The task is to find the biaxial strain in the (110) plane at which TiN (rock salt) has a Fermi velocity of 7.07 ×10⁵ m/s, to within 0.02 ×10⁵ m/s. The calculations use PBE in SIESTA. The runs were limited to -2, -1, 0, +1 and +2 %, and any answer has to be chosen from among these settings.

We begin at 0 %, where the calculation gives 7.00 ×10⁵ m/s.

The value is below the target. One run alone does not show the direction, so we try +1 % next and obtain 6.86 ×10⁵ m/s.

The last step went the wrong way, so the next run is on the other side, at −1 %. It gives 7.08 ×10⁵ m/s.

This is close enough to 7.07 ×10⁵ m/s to stop, after three runs in total.